We look for the thickness of a film with (110) faces that brings the minimum direct gap of InN (zinc blende) to 0.484 eV, allowing a deviation of 0.040 eV. Each run uses PBE in VASP 6.6.1. Runs are possible at 3.6, 5.4, 7.1 and 8.9 Å and at no other setting.

A first run is made at 7.1 Å, and it gives 0.671 eV. The first result exceeds the target. A second point is needed to see the direction, so we calculate at 8.9 Å and get 0.478 eV. The search is therefore complete after two runs, with the result within the tolerance.